## Finding the pressure at which TiWC (P3m1) reaches a target Fermi velocity

To find the pressure that gives TiWC (P3m1) a Fermi velocity of 2.374 ×10⁵ m/s (within 0.005 ×10⁵ m/s), I ran a series of r2SCAN calculations in VASP. Runs can be set up at 0, 2.5, 5 and 10 GPa, but not at any setting other than these.

I started at 2.5 GPa, which gives 2.349 ×10⁵ m/s. Since the result is too low and a single run cannot tell the direction, I checked 10 GPa as well. The result there is 2.421 ×10⁵ m/s. A linear estimate based on the last two runs suggests 5.1 GPa. The closest setting is 5 GPa, and the calculation there gives 2.374 ×10⁵ m/s. This result is close enough to 2.374 ×10⁵ m/s, and the search ends after three runs.